# Target mean nearest-neighbour distance for CdPbS2 (P3m1): search over pressure

For CdPbS2 (P3m1), the pressure giving a mean nearest-neighbour distance of 2.6160 Å within 0.0040 Å is located by calculations with PBE in VASP. Calculations are available only at the following settings: 0, 1.5, 3 and 4.5 GPa.

The search starts at 0 GPa, with a result of 2.6423 Å. It is known that pressure usually brings the atoms closer together. As the value was too high, the search moved to 3 GPa, and the result was 2.5891 Å. Linear estimation from the last two runs places the target near 1.5 GPa. The closest available setting, 1.5 GPa, gives 2.6138 Å. The deviation from the target is within the tolerance. The search therefore ends.

The table below lists all runs described above, in the order in which they were made.

| pressure (GPa) | mean nearest-neighbour distance (Å) |
|---|---|
| 0 | 2.6423 |
| 3 | 2.5891 |
| 1.5 | 2.6138 |